The question is which of 12 sodium-doped crystals has a maximum gap near the Fermi level of 2.2 eV, within 0.1 eV. I calculated the maximum gap near the Fermi level with PBEsol in the unnamed plane-wave code, one candidate at a time. Here is the change in volume per atom for each candidate, taken from earlier calculations:

| candidate | crystal structure | defect | change in volume (%) |
|---|---|---|---|
| SiO2 | P3_221 | Na-doped, cell of 27 atoms | 6.9 |
| SrTiO3 | I4/mcm | Na-doped, cell of 40 atoms | −0.1 |
| LiTaO3 | R3c | Na-doped, cell of 40 atoms | 2.1 |
| SnPb5Te4S2 | Pm | Na-doped, cell of 24 atoms | −1.3 |
| BaCuSi2P3 | P2_1/m | Na-doped, cell of 42 atoms | −1.2 |
| Li2S | antifluorite | Na-doped, cell of 48 atoms | 1.8 |
| SrCaTi2O6 | I-42m | Na-doped, cell of 40 atoms | 0.4 |
| LiO | P6_3/mmc | Na-doped, cell of 72 atoms | 1.7 |
| PbTe | rock salt | Na-doped, cell of 32 atoms | −1.0 |
| Ag3SO4F | P-43m | Na-doped, cell of 36 atoms | −0.5 |
| Li7TaO6 | R3 | Na-doped, cell of 28 atoms | 3.6 |
| CdS | zinc blende | Na-doped, cell of 32 atoms | 0.6 |

Earlier results for sodium-doped crystals show that a larger change in volume per atom mostly goes with a larger maximum gap near the Fermi level, so that's a useful guide for picking the next candidate. First up: Na-doped SrTiO3, with a maximum gap near the Fermi level of 1.9 eV. Since the result is below the target, I picked a crystal with a larger change in volume per atom, Na-doped SrCaTi2O6 with 0.4 %, and got 2.2 eV. This crystal fits 2.2 eV, which means the search is over after two runs.